**Finding a crystal with a target density among crystals that contain cobalt**

Out of 15 crystals that contain cobalt, which has a density of 16.3 g/cm³, within 0.4 g/cm³? I computed candidates one after another with PBE in VASP. The mean atomic mass is already known for each candidate:

<table>
<tr><th>candidate</th><th>structure</th><th>mean atomic mass (u)</th></tr>
<tr><td>Al3CoNiRu</td><td>P4mm</td><td>49.9</td></tr>
<tr><td>Co3Au</td><td>Cu3Au type</td><td>93.4</td></tr>
<tr><td>Co4Si3Ge</td><td>R3</td><td>49.1</td></tr>
<tr><td>ZrHfCo4Si3Ge</td><td>Amm2</td><td>66.2</td></tr>
<tr><td>ZrHfCoP</td><td>P2_1/m</td><td>89.9</td></tr>
<tr><td>TaCoPtRu</td><td>P4mm</td><td>134.0</td></tr>
<tr><td>Al8CoCuRh2</td><td>Cmmm</td><td>45.3</td></tr>
<tr><td>Fe4CoNi2Cu</td><td>P4/mmm</td><td>57.9</td></tr>
<tr><td>Li8CoS6</td><td>P6_3cm</td><td>20.5</td></tr>
<tr><td>HfCo3B2</td><td>P6/mmm</td><td>62.8</td></tr>
<tr><td>NbCo2Ni</td><td>Pmm2</td><td>67.4</td></tr>
<tr><td>Mg2Co3HgO6</td><td>P3m1</td><td>43.5</td></tr>
<tr><td>Al5Co3Ni2</td><td>P-6m2</td><td>42.9</td></tr>
<tr><td>CoW4P</td><td>P4/mcc</td><td>137.5</td></tr>
<tr><td>ScHfCo2</td><td>Heusler</td><td>85.3</td></tr>
</table>

For crystals that contain cobalt, previous calculations show mean atomic mass and density mostly rising together: a higher mean atomic mass, a higher density. The choice follows from that. First up: Al5Co3Ni2, giving 5.4 g/cm³. Too low. A higher mean atomic mass should help, so the next candidate is CoW4P, with a mean atomic mass of 137.5 u. It gives 16.1 g/cm³. That is the one, so no further candidates need to be checked.